### ZrWO5 (I4mm): pressure required for a given density

This report covers a search for the pressure that gives ZrWO5 (I4mm) a density of 4.66 g/cm³ within 0.04 g/cm³, based on LDA calculations in VASP 6.6.1. Runs can only be made at the following settings: 0, 2.5, 5, 7.5 and 10 GPa.

Starting at 2.5 GPa, the result is 4.46 g/cm³. Status: the value is too low. It is known that pressure raises the density. Setting 7.5 GPa lies on the side this indicates, and its result is 4.64 g/cm³. This agrees with the target within tolerance, which ends the search.